There are 10 crystals of space group Pmm2 to choose from. The aim is an effective electron mass of 0.54 mₑ, within 0.02 mₑ. Candidates are calculated one after the other with PBEsol in VASP 6.6.1.

Each candidate's minimum direct gap is available from earlier calculations. These values appear in the table that follows.

```
candidate	minimum direct gap (eV)
Si3SnC4	1.20
GaIn3P4	0.72
Pb2SbPO6	0.84
SrCaAsI	1.02
Cs2Pb2I3Br3	1.36
Ba2ZrTiO6	2.68
SrCdAsI	1.26
NaLiTa2O6	2.27
MgZnTeSe	1.20
MgCdSeS	1.58
```

The choice is guided by a trend. For crystals of space group Pmm2, those with a larger minimum direct gap mostly show a larger effective electron mass.

The search starts with SrCdAsI, which gives 0.20 mₑ.

This is too low. The next candidate should have a larger minimum direct gap. We take NaLiTa2O6, with a minimum direct gap of 2.27 eV. It gives 0.46 mₑ.

Drawing a straight line through the last two points, we expect the target at a minimum direct gap of roughly 2.58 eV. We take Ba2ZrTiO6 (2.68 eV), the nearest remaining. The result is 0.71 mₑ.

The search ends here without a match. The results so far, together with the rule that guided the search, place the wanted crystal at a minimum direct gap between 2.27 eV and 2.68 eV. None of the untried candidates lies in that range. The closest result was that of NaLiTa2O6, at 0.46 mₑ.